## Searching crystals that contain zirconium for a wanted density

Which of 12 crystals that contain zirconium has a density of 6.7 g/cm³, within 0.1 g/cm³? We calculate the density for one candidate at a time. Each run uses SevenNet-0 in SevenNet. For all candidates, the mean atomic mass is known in advance. It is listed below.

| candidate | mean atomic mass (u) |
|---|---|
| ZrTiSn2O6 (Amm2) | 47.25 |
| ZrHfAl4C5 (R3m) | 39.79 |
| ZrNbGe2O6 (P4/mmm) | 42.54 |
| Zr2HfTiO8 (R3m) | 44.73 |
| SrCaZr2O6 (P4/mmm) | 40.61 |
| ZrTiSn2O6 (Fm-3m) | 47.25 |
| ZrHfSn2O6 (R3m) | 60.31 |
| ZrPtRuSi2 (I-4m2) | 88.71 |
| PbZrO3 (Amm2) | 69.28 |
| ZrTi2NbO8 (P-1) | 33.99 |
| Zr2SiSnO8 (I-4m2) | 38.10 |
| Sr2ZrTaO6 (I4/m) | 54.34 |

The choice is guided by earlier results for crystals that contain zirconium. In those, the mean atomic mass and the density mostly increase together. A higher mean atomic mass therefore points to a higher density. First comes ZrHfAl4C5. The calculated density is 5.5 g/cm³. We are below the target. Next is Sr2ZrTaO6, with a higher mean atomic mass of 54.34 u. Its result is 6.5 g/cm³. Draw a straight line through the last two points. It meets the target at a mean atomic mass of about 57.25 u. We take ZrHfSn2O6, with 60.31 u, which gives 6.7 g/cm³. The tolerance is met. We have found the crystal we were looking for.